We want the thickness of a film with (101) faces at which WGe2 (I4/mmm) has a mean nearest-neighbour distance of 2.6472 Å, to within 0.0009 Å. To find it we run PET-OMAD-S in UPET 0.3.1 at several settings. The setup allows runs at 6.1, 9.2, 12.3 and 15.3 Å and at nothing in between.

The first run, at 9.2 Å, gives 2.6389 Å. We are below the target and do not yet know which way to move. So the next run is at 12.3 Å, which gives 2.6429 Å. Going further in the same direction, we run at 15.3 Å and obtain 2.6475 Å. This is close enough to the target of 2.6472 Å, and the search stops after three runs.

All runs from the steps above are gathered here in order of execution.

\begin{tabular}{lr}
\hline
thickness (Å) & mean nearest-neighbour distance (Å) \\
\hline
9.2 & 2.6389 \\
12.3 & 2.6429 \\
15.3 & 2.6475 \\
\hline
\end{tabular}